There are 14 crystals that contain oxygen to choose from. We want one with a band gap of 2.961 eV, give or take 0.200 eV. Each candidate is calculated in turn with PBE in ABINIT.

Earlier calculations give the formation energy of each candidate. The table lists them.

```
candidate,formation energy (eV/atom)
MgCrO3 (cubic perovskite),-1.8013
Ta2O5 (Pbam),-2.7797
SiO2 (P4_12_12),-2.7700
LiNbO3 (P4/mbm),-2.4594
MgZnO2 (R-3m),-1.9727
MgVO3 (cubic perovskite),-2.1413
YTaO4 (C2/m),-3.2041
LiAsO3 (R-3),-1.5328
TaBO4 (I4_1/amd),-2.6689
AlInCu2O4 (P2/m),-1.4906
Zn2Cd2GeSnO8 (Pmm2),-1.3379
Ba2ZrSnO6 (P4/mmm),-2.7072
ScAl2GaO6 (P-3m1),-2.7914
RbYHf2O6 (P4/mmm),-3.1029
```

For crystals that contain oxygen, earlier results point one way. When the formation energy is higher, the band gap is mostly smaller. That helps decide which candidate to try. For LiNbO3, the first candidate, the band gap is 1.775 eV. Too low. ScAl2GaO6 has a lower formation energy, namely -2.7914 eV/atom, so it comes next. It gives 3.294 eV. Draw a straight line through the last two points. It reaches the target at a formation energy of roughly -2.7186 eV/atom. Ba2ZrSnO6, at -2.7072 eV/atom, is the closest match left. It gives 1.880 eV. To bring the value up, we need a lower formation energy. Ta2O5 has -2.7797 eV/atom and gives 3.060 eV. The result is within the tolerance of the target value. This crystal is the answer.